Among 9 crystals of space group R32 that contain oxygen, we looked for a maximum zone-centre phonon frequency without LO shift of 1005 cm⁻¹ to within 20 cm⁻¹, calculating one candidate at a time with MACE-MPA-0 in MACE.

Each candidate's mean nearest-neighbour distance had been calculated earlier. These values are given below.

| candidate | mean nearest-neighbour distance (Å) |
|---|---|
| Sc2ZrPbO6 | 2.0752 |
| CdSnO3 | 2.1327 |
| LaAl2BiO6 | 2.0323 |
| YInO3 | 2.2087 |
| KLiBi2O6 | 2.1846 |
| MgAl2SnO6 | 1.9292 |
| LaCo2BO6 | 1.7922 |
| VAlO3 | 1.9405 |
| Ga3InB4O12 | 1.5154 |

For crystals of space group R32 that contain oxygen, earlier results indicated that the maximum zone-centre phonon frequency without LO shift is mostly lower where the mean nearest-neighbour distance is larger. The choice was guided by this.

1. The search began with LaAl2BiO6. Its maximum zone-centre phonon frequency without LO shift was 706 cm⁻¹.
2. This was too low, so a crystal with a smaller mean nearest-neighbour distance came next: LaCo2BO6, whose mean nearest-neighbour distance is 1.7922 Å. It gave 1005 cm⁻¹.

With 1005 cm⁻¹, LaCo2BO6 met the target of 1005 cm⁻¹. The search took two runs.